Search among crystals of three elements for a crystal with a specified longitudinal speed of sound

We searched 11 crystals of three elements for a crystal whose longitudinal speed of sound equals 3.15 km/s to within 0.10 km/s, calculating one candidate at a time with PET-MAD-S 1.6 in UPET.

Earlier calculations had given the mean nearest-neighbour distance of every candidate. These values are collected in the following table.

\begin{tabular}{lrr}
\hline
candidate & structure & mean nearest-neighbour distance (Å) \\
\hline
HfTiC2 & P4/mmm & 2.25 \\
LaOs4Bi12 & Im-3 & 2.78 \\
Al3CuPt & P3m1 & 2.48 \\
Al4SbAs3 & Amm2 & 2.49 \\
Ga3AlAs4 & P-4m2 & 2.46 \\
Li3AuI4 & I4/mmm & 2.93 \\
GeSn14C & F-43m & 2.60 \\
ZnAgPt2 & Pmmm & 2.71 \\
LaIr3Pb2 & P6/mmm & 2.83 \\
CdSnSb2 & I-42d & 2.83 \\
Li2MgPb & P6\_3/mmc & 2.85 \\
\hline
\end{tabular}

Among crystals of three elements, earlier results showed that the longitudinal speed of sound was mostly lower where the mean nearest-neighbour distance was larger, and candidates were chosen accordingly.

1. The initial candidate, HfTiC2, gave a longitudinal speed of sound of 7.09 km/s.
2. As the last result was too high, the search moved to a larger mean nearest-neighbour distance and took Li2MgPb (2.85 Å), giving 3.55 km/s.
3. The straight line through the previous two results reached the target at a mean nearest-neighbour distance of about 2.92 Å. Among those left, Li3AuI4 was nearest, at 2.93 Å, and its result was 2.78 km/s.

The search ended without a match. From the results obtained and the rule that guided the search, the mean nearest-neighbour distance of the wanted crystal was expected to lie between 2.85 Å and 2.93 Å, but none of the untried candidates fell in that range. The closest result was that of Li3AuI4, at 2.78 km/s.